## Finding the strain along [0001] under uniaxial stress that gives TiWCN (P3m1) a chosen mean nearest-neighbour distance

Which strain along [0001] under uniaxial stress yields a mean nearest-neighbour distance of 2.1470 Å (within 0.0008 Å) for TiWCN (P3m1)? We answer with PBEsol calculations in VASP. Runs are possible at -3, -2, -1 and 0 %, and at no other setting.

At 0 %, the first calculation yields 2.1588 Å. The current result is too high. We use the fact that stretching a crystal usually moves its atoms apart and choose -1 % as the next setting. This run gives 2.1529 Å. A linear estimate puts the target at about -2.0 %. The closest available setting is -2 %, which yields 2.1474 Å. The result meets the target 2.1470 Å within the tolerance, and we stop here after three runs.

Below, the runs appear in the order in which we perform them.

```
strain (%)  mean nearest-neighbour distance (Å)
0                                        2.1588
-1                                       2.1529
-2                                       2.1474
```